The aim here is a lattice parameter c of 3.0201 Å for ZrTi2 (P6/mmm), accurate to 0.0020 Å, and the setting to vary is the share of Zr replaced by Y. All runs use PBEsol in VASP. We should keep in mind that runs can only be made at the following settings: 0, 8.33, 16.67 and 25 %.

At 0 %, the starting point, the result is 2.9750 Å. The first run used a setting at one end of the available range, and its value came out too low. Only settings on one side remain, so the next run uses 16.67 %. It gives 3.0044 Å. Treating the last two runs as lying on a straight line, the target falls at about 25.6 %. At 25 %, the nearest available setting, we find 3.0205 Å. This is within the tolerance, and the search is complete after three runs.